### Finding the biaxial strain in the (100) plane that gives MgZn3O4 (I-42m) the wanted mean nearest-neighbour distance

Here's a search for the biaxial strain in the (100) plane at which MgZn3O4 (I-42m) has a mean nearest-neighbour distance of 1.9865 Å (tolerance 0.0005 Å). All runs are PBE, done in VASP. We can only run at -1.5, -0.75, 0, +0.75 and +1.5 %, which means the closest match among those is the best we can report.

First run: 0 %, giving 1.9921 Å. As the value is too high and stretching a crystal usually moves its atoms apart, the search shifts to −0.75 %. That run gave 1.9892 Å. A straight-line fit to the last two runs points to about −1.45 %. The nearest setting is −1.5 %, with a result of 1.9863 Å. That's within the tolerance, so the search is done.